The biaxial strain in the (0001) plane is varied for MoB2 (P6/mmm). The aim is a mean nearest-neighbour distance of 1.9436 Å, with a tolerance of 0.0020 Å. UPET 0.3.1 computes each run with PET-OMAD-S. The search is limited to the settings -3, -2, -1 and 0 %.

The first run is at -3 %. It gives 1.9252 Å.

The value so far is too low. We know that stretching a crystal usually moves its atoms apart. The next setting is therefore -1 %. It gives 1.9481 Å.

Between -3 % and -1 %, the value passes the target. So we run at -2 %. This gives 1.9368 Å.

The search ends without a match. Neighbouring settings -2 % and -1 % bracket the target 1.9436 Å. Both results lie outside the tolerance. Setting -1 % comes closest, with 1.9481 Å. Interpolating between the two gives about -1.4 %.